The aim of this part of the work was to locate the biaxial strain in the (001) plane for which the mean nearest-neighbour distance of GaAlP2 (Cm) equals 2.3702 Å within a tolerance of 0.0010 Å. The calculations were carried out with PBEsol in VASP 6.6.1. Since runs are possible only at -0.8, 0, +0.8 and +1.6 %, the answer is restricted to these values.

An initial calculation at 0 % yields 2.3597 Å. It is known that stretching a crystal usually moves its atoms apart. As the current result was too low, this pointed to +0.8 % as the next setting, and the run there gave 2.3660 Å. Drawing a straight line through the last two points suggests that the target is reached at roughly +1.33 %. At the nearest available setting, +1.6 %, the calculation yields 2.3701 Å. This value lies within the tolerance, so the search was complete after three runs.